## Searching over strain along [0001] under uniaxial stress for a target mean nearest-neighbour distance in ScGaCu2O4 (P-3m1)

Using PBEsol in ABINIT 10.8.3, I searched for the strain along [0001] under uniaxial stress that brings the mean nearest-neighbour distance of ScGaCu2O4 (P-3m1) to 1.879 Å, within 0.002 Å. The available settings are -1.6, -0.8, 0, +0.8 and +1.6 %. No runs are possible between or beyond these values.

I started at +1.6 %, which gave 1.895 Å. The value so far is too high. Since stretching a crystal usually moves its atoms apart, I moved to +0.8 %, which gave 1.887 Å.

A straight line through the last two runs reaches the target at about 0.00 %. The nearest setting available is 0 %, and it gave 1.879 Å. Since this lies within the tolerance, no further runs were needed. The search took three runs in total.

The table below lists every run described above, in the order in which I made them.

| strain (%) | mean nearest-neighbour distance (Å) |
|---|---|
| 1.6 | 1.895 |
| 0.8 | 1.887 |
| 0 | 1.879 |